### On the pressure required for a chosen Drude plasma energy in TaB2 (P6/mmm)

Using the unnamed code at the r2SCAN level, we search for the pressure at which TaB2 (P6/mmm) attains a Drude plasma energy of 9.521 eV, to within 0.020 eV. The search is restricted to the discrete settings 0, 2, 4 and 8 GPa.

An initial run at 0 GPa yields 9.349 eV. With the extreme setting yielding an insufficient value in the first run, the remaining candidates all lie on a single side. The subsequent calculation at 4 GPa returns 9.456 eV.

From a linear estimate through the last two points, the target should lie at roughly 6.4 GPa. At 8 GPa, the closest available setting, we obtain 9.572 eV. The search terminates without success. The settings 4 GPa and 8 GPa, which are neighbours in the available range, bracket 9.521 eV without either meeting the tolerance. Of these, 8 GPa comes closest, with 9.572 eV, and linear interpolation suggests approximately 6.2 GPa.